### Search over pressure for a target lattice parameter c in MnCo3Ni (R3m)

We want to know the pressure at which MnCo3Ni (R3m) has a lattice parameter c of 29.99 Å, to within 0.01 Å. The runs below were done with PBEsol in VASP. Calculations are available only at the following settings: 0, 2, 4 and 6 GPa.

A first calculation at 2 GPa yields 29.90 Å.

At this point the result is too low. It is known that pressure usually shortens the lattice parameters. The search therefore continues with 0 GPa, and the value becomes 29.99 Å. That is close enough to the target of 29.99 Å, and the search ends after two runs.